This search concerned the biaxial strain in its plane needed for NbVS4 (single layer) to reach a mean nearest-neighbour distance of 2.373 Å, within 0.004 Å. The mean nearest-neighbour distance was calculated with LDA, using GPAW 26.7.0. The calculations were restricted to the settings 0, +1, +2 and +4 %, and no other values were accessible.

The first value obtained, at 0 %, was 2.351 Å. The result up to this point had been too low. As stretching a crystal usually moves its atoms apart, +2 % lay on the side that should correct this, and it gave 2.366 Å.

Since the last step had not gone far enough, the search continued in the same direction to +4 %, which gave 2.385 Å. For +2 % and +4 %, two neighbouring settings, the results enclosed the target of 2.373 Å without either coming within the tolerance. I therefore recorded +2 % as the closest, with 2.366 Å. Along a straight line between the two results, the target was reached at about +2.7 %.